For SnSeS (P6_3mc), the biaxial strain in the (0001) plane giving a volume per atom of 23.719 Å³ within 0.040 Å³ is located with PBE+D3(BJ) calculations in VASP 6.6.1. Runs exist for -1.5, -0.75, 0, +0.75 and +1.5 % and for no other setting.

We start at 0 %, which gives 24.201 Å³. Because stretching a crystal usually gives it more volume, a value that is too high calls for -0.75 %. This gives 23.970 Å³. A straight line through the last two runs reaches the target at about -1.56 %. The nearest available setting, -1.5 %, gives 23.745 Å³. The target of 23.719 Å³ is thus met within tolerance, after three runs.